Selecting a crystal from the crystals that contain germanium by its minimum direct gap

Among 17 crystals that contain germanium, we searched for one with a minimum direct gap of 5.82 eV, within 0.20 eV, calculating one candidate at a time with VASP at the G0W0@PBE level. Structural relaxation preceded these calculations and was done with r2SCAN.

For every candidate, the mean atomic mass was available beforehand and is given below.

| candidate | structure | mean atomic mass (u) |
|---|---|---|
| Ge3SnO8 | P2/m | 38.72 |
| SiGeO4 | I4_1md | 27.45 |
| Ti2SiGeO8 | Imm2 | 27.04 |
| GeSnO4 | C2 | 42.56 |
| Si3Ge | C2/m | 39.22 |
| Ge2TeS | Cm | 76.23 |
| Si2Ge3Sn | Imm2 | 65.46 |
| Si3GeO8 | C2/m | 23.74 |
| MgGeN2 | P3m1 | 31.24 |
| HfGeO4 | P-4m2 | 52.52 |
| SiGe | Pmma | 50.36 |
| RbGeI3 | R3m | 107.76 |
| TiPtGe | half-Heusler | 105.19 |
| SiGe3O8 | P2/m | 31.16 |
| TiSi2GeO8 | P-1 | 25.39 |
| Hf2TiGeO8 | Cm | 50.46 |
| Si4Ge5Sn | I-4 | 59.42 |

Among crystals that contain germanium, a higher mean atomic mass has mostly gone with a smaller minimum direct gap in earlier results, and the choice of candidates is guided by this. Calculated first, Ge3SnO8 has a minimum direct gap of 3.13 eV. The value lies below the target, and the next candidate, Si3GeO8, has a lower mean atomic mass of 23.74 u. It yields 6.75 eV. On a linear estimate, the target should be met at a mean atomic mass near 27.59 u. SiGeO4, with a mean atomic mass of 27.45 u, is the nearest of the remaining crystals and gives 5.69 eV. With this result, the search has found the crystal it was looking for, after three runs.